At what biaxial strain in its plane is the maximum zone-centre phonon frequency without LO shift of WS2 (single layer) equal to 407.2 cm⁻¹, within 1.0 cm⁻¹? SevenNet-0+D3(BJ) calculations in SevenNet give the answer. The search is limited to -2, -1, 0, +1 and +2 %, as runs at other settings are not possible.

The first run, at 0 %, gives 413.2 cm⁻¹. That is too high, and one run does not show which way to go. A second run at +2 % gives 401.8 cm⁻¹. A linear estimate from the last two runs puts the target near +1.1 %. The closest setting, +1 %, gives 407.4 cm⁻¹. The result lies within the tolerance, so no further run is needed.

All runs described above are collected here in the order of execution.

| strain (%) | max. phonon at Γ, no LO shift (cm⁻¹) |
|---|---|
| 0 | 413.2 |
| 2 | 401.8 |
| 1 | 407.4 |